We search 12 point defects in crystals that contain gallium for one with a defect formation energy of 2.53 eV within 0.10 eV, calculating defect formation energy with PBEsol in GPAW for one candidate at a time.

Earlier calculations give the maximum shift of a host atom of each candidate:

```
candidate	crystal structure	defect	max. shift of a host atom (Å)
CaGaGe	P6_3/mmc	Ge vacancy, cell of 35 atoms	0.4
GaInSe2	–	Se vacancy (next to 3 In), sheet, cell of 35 atoms	0.3
GaInAs2	Cm	As vacancy (site 3 of 6), cell of 23 atoms	0.6
Ga5InAs6	Pmm2	As interstitial, cell of 25 atoms	1.3
GaCuTe2	I-42d	Cu vacancy, cell of 31 atoms	0.2
Ga2TeS2	I4_1md	Li interstitial, cell of 31 atoms	0.1
Ga2SeS2	Cc	Li interstitial, cell of 31 atoms	0.3
BaLi3GaTe4	P-43m	Li vacancy, cell of 35 atoms	0.9
YGa3	Cu3Au type	Ga vacancy, cell of 31 atoms	0.0
GaAl3As4	P-43m	Ga interstitial, cell of 33 atoms	0.3
LiGa2Ir	I4/mmm	Li vacancy, +1.5% biaxial strain in the (001) plane, cell of 31 atoms	0.1
Ga2CS	Cm	Ga interstitial, +3.6% biaxial strain in the (10-10) plane, cell of 33 atoms	0.2
```

For point defects in crystals that contain gallium, a higher defect formation energy is mostly found together with a larger maximum shift of a host atom, according to earlier results. Candidates are chosen accordingly.

1. The search starts with the Ge vacancy in CaGaGe: 1.59 eV.
2. The result is too low. Next is a crystal with a larger maximum shift of a host atom: the As vacancy in GaInAs2, with 0.6 Å. It gives 2.47 eV.

As this result lies within tolerance of the target value, this crystal is the one sought.